The question here is which biaxial strain in the (10-10) plane gives AgBiSe2 (R-3m) a volume per atom of 25.039 Å³, within 0.030 Å³, and we settled it with PBE calculations in VASP. Calculations are available only at -0.8, 0, +0.8 and +1.6 %, so the answer is limited to these settings.

The search began at 0 %, where the value is 25.264 Å³.

So far the result is too high. Because stretching a crystal usually gives it more volume, the search continued with -0.8 % and obtained 25.060 Å³. This is within the tolerance, which ends the search after two runs.